Using FLEUR MaX-R8.1 with PBE, we search for the biaxial strain in the (001) plane at which the minimum direct gap of BaCdPF (P4/nmm) equals 0.907 eV within 0.020 eV. Structural relaxation was done beforehand, with LDA. The set of available settings is limited to 0, +1.5, +3 and +4.5 %.

At 0 %, the first calculation gives 1.146 eV. At the extreme setting the value is too high. With no setting further out to try, the search has to continue on the opposite side, and +1.5 % is the next candidate. Its result is 1.027 eV. A straight line through the last two runs reaches the target at about +3.0 %. The nearest available setting is +3 %, which gives 0.899 eV. The target of 0.907 eV is met within the tolerance, and the search ends here.